The question for Zr4HfN5 (Immm) is at which share of Zr replaced by Ti its density reaches 8.12 g/cm³, within 0.06 g/cm³. We answer it with RPBE calculations in SIESTA. The calculations can only be run at the following settings: 0, 25, 50, 75 and 100 %.

Our first run is at 75 %. It gives 7.38 g/cm³. We are below the target, and with only one run the way forward is not clear. At 25 % the value is 8.00 g/cm³. The change was in the right direction, yet too small. Going further, to 0 %, gives 8.30 g/cm³. The settings 0 % and 25 % are neighbours in the available range, and the target of 8.12 g/cm³ lies between their results, yet neither result falls within the tolerance. The closer of the two is 25 %, with 8.00 g/cm³. A straight line between the two results reaches the target at about 15 %.